Our goal is a crystal with an effective electron mass of 0.238 mₑ, within 0.007 mₑ, chosen from 8 crystals that contain magnesium. The calculations use PW91 in GPAW 26.7.0, and we run them for one candidate at a time.

The table below lists the minimum direct gap of each candidate, known from earlier calculations.

```
candidate	structure	minimum direct gap (eV)
MgSnN2	I-42d	1.0
BaMgS2	R-3m	2.6
MgTe	wurtzite	2.4
MgSe	rock salt	2.4
Mg4TeSeS2	P3m1	1.4
MgO	wurtzite	3.5
MgCdSeS	R3m	1.6
MgSe	wurtzite	2.6
```

Earlier calculations on crystals that contain magnesium show a trend that guides our choice: crystals of this kind with a larger minimum direct gap mostly have a larger effective electron mass.

First we take MgO, for which the effective electron mass is 0.346 mₑ. Since the value exceeds the target, the next candidate should have a smaller minimum direct gap. The calculation for BaMgS2, whose minimum direct gap is 2.6 eV, gives 0.454 mₑ. Here the rule of thumb fails: BaMgS2 takes us away from the target. The minimum direct gap is a useful guide, but not the only thing that counts. We go on to the next step. Since the value exceeds the target, the next candidate should have a smaller minimum direct gap. The calculation for Mg4TeSeS2, whose minimum direct gap is 1.4 eV, gives 0.234 mₑ. Because this result is within the tolerance, this crystal is the one we were looking for.